### Finding a target maximum zone-centre phonon frequency without LO shift among crystals of space group R3m

This section looks for a maximum zone-centre phonon frequency without LO shift of 199.4 cm⁻¹, within 20.0 cm⁻¹, among 11 crystals of space group R3m. We compute the maximum zone-centre phonon frequency without LO shift of each candidate separately, with PET-OMat-S in UPET. Earlier calculations provide the volume per atom for each candidate, as listed in the table.

<table>
<tr><th>candidate</th><th>volume per atom (Å³)</th></tr>
<tr><td>Ga7Sb4P3</td><td>25.98</td></tr>
<tr><td>LiAlTe2</td><td>30.60</td></tr>
<tr><td>Mn3Cd2Te5</td><td>33.82</td></tr>
<tr><td>In4BSb2P3</td><td>27.05</td></tr>
<tr><td>V2Ni9W</td><td>11.46</td></tr>
<tr><td>ZrWSiN</td><td>14.47</td></tr>
<tr><td>Ge2Sn3Pb9</td><td>39.07</td></tr>
<tr><td>HfCrCN</td><td>10.62</td></tr>
<tr><td>NbGaCS</td><td>14.14</td></tr>
<tr><td>Be3Cd2TeS4</td><td>20.06</td></tr>
<tr><td>MgZn4S5</td><td>20.77</td></tr>
</table>

For crystals of space group R3m, a larger volume per atom mostly goes with a lower maximum zone-centre phonon frequency without LO shift. The search uses this trend to pick candidates. For V2Ni9W, the first candidate, the maximum zone-centre phonon frequency without LO shift is 276.2 cm⁻¹. The value exceeds the target. A larger volume per atom is called for. ZrWSiN has 14.47 Å³ and gives 501.4 cm⁻¹. The calculation for ZrWSiN moved away from the target. So the rule based on the volume per atom does not always hold. The search proceeds. Since the result is too high, Mn3Cd2Te5 comes next. Its volume per atom of 33.82 Å³ is larger. The calculation gives 190.8 cm⁻¹. This crystal meets the target of 199.4 cm⁻¹. No more candidates need testing.